# Searching films that contain oxygen for one with the wanted work function

I looked for one of 13 films that contain oxygen with a work function of 7.6 eV within 0.2 eV, calculating the candidates one by one with r2SCAN in the unnamed plane-wave code.

Here are the mean nearest-neighbour distances of the candidates, as known from previous calculations:

| candidate | crystal structure | film | mean nearest-neighbour distance (Å) |
|---|---|---|---|
| Co3Pd2PtSeO5(100) | – | 13 Å, Se at the surface | 1.94 |
| Sr2FeCuSO3(100) | P4/nmm | 3.8 Å | 2.12 |
| CsSeO4(001) | I4_1/amd | 10.9 Å | 1.89 |
| CrAg2O2(10-10) | P-3m1 | 5.0 Å | 2.02 |
| Cd5HgO6(010) | C2/m | 5.0 Å | 2.29 |
| CaVO3(100) | Pnma | 8.0 Å | 1.93 |
| IrWO4(001) | P2_1/c | 5.2 Å | 1.87 |
| RuO2(001) | rutile | 20.1 Å | 1.91 |
| Sc6In2O(111) | Fm-3m | 15.4 Å | 2.43 |
| Co3Pd2PtO6(100) | – | 13 Å, O at the surface | 1.86 |
| Mn2ZnO6(10-10) | P-31m | 12.4 Å | 1.77 |
| TiNb3O8(010) | Cmmm | 3.5 Å | 1.95 |
| Zr13Ti2O10(10-11) | – | 12 Å, Ti at the surface | 2.17 |

I chose candidates with one trend in mind: in earlier results for films that contain oxygen, those with a larger mean nearest-neighbour distance tend to have a smaller work function. The first candidate was Co3Pd2PtO6(100), with a work function of 5.6 eV. Too low, so I moved to a crystal with a smaller mean nearest-neighbour distance, namely Mn2ZnO6(10-10) (1.77 Å), which gave 7.5 eV. So this is the crystal in question, and the search ended after two runs.